Which of 9 crystals of three elements has a minimum direct gap of 8.7 eV, to within 0.3 eV? The minimum direct gap is calculated for one candidate after another with r2SCAN in GPAW. Relaxation of the structures had been done with PBEsol before this step.

Below, each candidate is listed with its known mean atomic mass.

| candidate | structure | mean atomic mass (u) |
|---|---|---|
| NaLi2F3 | Immm | 15.64 |
| ZnAl2O4 | spinel | 26.19 |
| NaLi2F3 | P2/m | 15.64 |
| Ga2AsP | P3m1 | 61.34 |
| Mg3AsP | Cmme | 35.76 |
| LiAsF6 | R-3 | 24.48 |
| K2PdC2 | P-3m1 | 41.73 |
| TiGeO3 | cubic perovskite | 33.70 |
| YAlO3 | P3m1 | 32.78 |

Guiding the choice is a rule from earlier results for crystals of three elements: as mean atomic mass rises, minimum direct gap mostly falls.

A first calculation on YAlO3 yields 3.9 eV. The value lies below the target. A candidate with a lower mean atomic mass is needed. NaLi2F3 (P2/m), at 15.64 u, gives 8.6 eV. With this result the crystal that was looked for has been found.